The aim was to find the pressure that brings the mean nearest-neighbour distance of BaNaNbBiO6 (F-43m) to 2.184 Å, within 0.003 Å. I calculated it with r2SCAN in VASP. I can only run the calculation at the following settings: 0, 4, 8, 12 and 16 GPa.

The first run, at 12 GPa, gives 2.154 Å.

The current value is too low. From physics, pressure usually brings the atoms closer together. The next setting is therefore 4 GPa, and there the value is 2.182 Å. I accepted this value, since it lies within the tolerance, and made no further runs.